Calculations with r2SCAN in the unnamed plane-wave code, done one candidate at a time, were used to find which of 14 crystals that contain molybdenum has a c-axis product of resistivity and mean free path of 5.866 ×10⁻¹⁶ Ω m², within 0.400 ×10⁻¹⁶ Ω m². Each candidate already has a calculated Fermi velocity from earlier work. These are the values:

| candidate | structure | mean Fermi velocity (×10⁵ m/s) |
|---|---|---|
| RuMoGe | P-6m2 | 5.424 |
| CuRuMo2 | P4mm | 2.677 |
| AgIrRuMo | P3m1 | 4.979 |
| NbMoN | P3m1 | 5.698 |
| Rh2WMo | P4/mmm | 7.390 |
| TaMo2 | I4/mmm | 8.148 |
| MoSb | WC type | 5.607 |
| MoP | WC type | 6.392 |
| WMo2 | I4/mmm | 7.518 |
| W2Mo | P-3m1 | 8.357 |
| Ir3Mo | P-6m2 | 4.898 |
| Pd2Mo | I4/mmm | 2.106 |
| TaW2Mo | P4mm | 7.625 |
| Cu2RuMo | P4/mmm | 3.612 |

Earlier results for crystals that contain molybdenum show that those with a higher Fermi velocity mostly have a smaller c-axis product of resistivity and mean free path. That guides the choice here.

Starting with Ir3Mo, the c-axis product of resistivity and mean free path comes out as 8.692 ×10⁻¹⁶ Ω m². Too high, so next a crystal with a higher Fermi velocity: NbMoN (5.698 ×10⁵ m/s), which gives 5.958 ×10⁻¹⁶ Ω m². This crystal meets the target within the tolerance. Total: two runs.